### Search for a specified formation energy in crystals that contain tantalum

The aim is to find, among 13 crystals that contain tantalum, one whose formation energy equals -0.15 eV/atom within 0.02 eV/atom. Candidates are calculated one at a time with optB86b-vdW, using VASP 6.6.1. The volume per atom of each candidate is known from earlier calculations and is listed below.

| candidate | volume per atom (Å³) |
|---|---|
| TaCrC2 (P4/mmm) | 10.210 |
| TiTaNbAl5 (P4/mmm) | 16.205 |
| Ta5Mo3 (P4/mmm) | 16.881 |
| Ta3W5 (Im-3m) | 16.533 |
| Ta2W3 (R-3m) | 16.557 |
| TaMoC2 (P4/mmm) | 10.745 |
| TaWC2 (P4/mmm) | 10.774 |
| Ta5NbC3 (P31m) | 13.870 |
| TaNbMo6 (P4/mmm) | 16.073 |
| HfTiTa2Si8 (P2) | 14.838 |
| TaN (P-62m) | 11.423 |
| HfTaSi4 (F222) | 15.274 |
| ZrTaW (Imma) | 19.170 |

Earlier results for crystals that contain tantalum show that those with a larger volume per atom mostly have a higher formation energy. This guides the choice of candidates. We start with TiTaNbAl5, which gives -0.34 eV/atom. Being below the target, the result calls for a larger volume per atom. The next candidate, Ta5Mo3 at 16.881 Å³, gives -0.16 eV/atom. The search is thus complete after two runs, with this crystal as the result.